To find which of 10 crystals of space group P-4m2 that contain sulfur comes within 0.030 eV/atom of a formation energy of -0.683 eV/atom, I ran PET-MAD-S 1.6 in UPET for one candidate at a time.

Below is the volume per atom of each candidate, taken from earlier calculations.

```
candidate  volume per atom (Å³)
Cd2SeS                     27.0
Zn2SeS                     21.1
Cd4Te3S                    32.5
Cd4TeSeS2                  28.5
Hg6Te5S                    33.8
Cd2TeS                     30.0
Mg2SeS                     24.5
Hg4Te3S                    33.0
CdHgS2                     25.8
ZrSnS4                     22.0
```

In earlier results for crystals of space group P-4m2 that contain sulfur, the formation energy was mostly higher where the volume per atom was larger. I took this as the guide for the search.

For Cd4Te3S, the first candidate, the result is -0.618 eV/atom. The result is above the target, so I took Cd2TeS, with a smaller volume per atom of 30.0 Å³. It gives -0.666 eV/atom. That meets the target of -0.683 eV/atom, and the search stops after two runs.